The task is to find, among 9 crystals of space group R3, a crystal with an elastic constant C44 of 77.09 GPa give or take 2.00 GPa. We work through the candidates one by one, using SevenNet-0+D3(BJ) in SevenNet. The table below gives the formation energy for each candidate, taken from earlier calculations.

\begin{tabular}{lr}
\hline
candidate & formation energy (eV/atom) \\
\hline
ZnCdSiGeO6 & -1.87 \\
LuIn3O6 & -2.20 \\
LaGa2BiO6 & -2.21 \\
Zn2HgO3 & -1.03 \\
Zn2SiSnO6 & -1.90 \\
ScIn3O6 & -2.16 \\
Y2AlGaO6 & -3.11 \\
ScGa2InO6 & -2.28 \\
Sc2I3Br3 & -1.82 \\
\hline
\end{tabular}

When choosing among crystals of space group R3, it helps that a higher formation energy has mostly gone with a lower elastic constant C44 in earlier results for such crystals. We let this guide the search. We begin with Sc2I3Br3, which gives 3.16 GPa. That is too low, so next we take a crystal with a lower formation energy: Y2AlGaO6, whose formation energy is -3.11 eV/atom. It gives 78.37 GPa. With that, this crystal meets the target of 77.09 GPa, and no further candidates need checking.